**Finding a given density of states near the Fermi level among crystals that contain iridium**

The target is a density of states near the Fermi level of 0.600 states/eV per atom, within 0.030 states/eV per atom, among 9 crystals that contain iridium. Each candidate's density of states near the Fermi level is calculated in turn with AM05 in VASP 6.6.1. The geometries come from a prior relaxation with PBEsol.

Each candidate's mean atomic mass is known beforehand and listed here.

```
candidate,structure,mean atomic mass (u)
Cu6PtIr3,P-6m2,115
IrRu3,Pmm2,124
IrMo3,Pmm2,120
Ni3Ir,Pmm2,92
CaMnIrP2,I-4m2,70
TaCoIr,Imma,144
IrO2,I4_1/amd,75
Co2Pd2IrSi5,P4mm,66
Co3Ir,Pmm2,92
```

Among crystals that contain iridium, a higher mean atomic mass has mostly gone with a higher density of states near the Fermi level in earlier results. That guided the choice here.

First candidate: Cu6PtIr3, giving 0.940 states/eV per atom. That is too high, so the next candidate has a lower mean atomic mass: Co3Ir, at 92 u. It gives 1.152 states/eV per atom. Against the rule of thumb, Co3Ir moved the value away from the target. The mean atomic mass evidently does not decide alone. I continued from there. Since the value is too high, the next choice is Co2Pd2IrSi5, whose mean atomic mass is lower at 66 u. The result is 0.586 states/eV per atom. This is the crystal I was looking for, so the search ends here.